At which pressure does the lattice parameter c of Zr3HfO8 (C2/m) come to 6.1025 Å, within 0.0060 Å? Calculations with r2SCAN in VASP are used to answer this. Runs can be performed at 0, 4, 8 and 16 GPa, and at no other setting.

At 0 GPa, the first run yields 6.2181 Å.

It is known that pressure usually shortens the lattice parameters. As the value was too high, the search moved to 4 GPa, and the result was 6.1875 Å.

A linear estimate based on the last two runs points to about 15.1 GPa, and the nearest available setting, 16 GPa, yields 6.1064 Å.

The result agrees with the target of 6.1025 Å within the tolerance, so no further runs were made.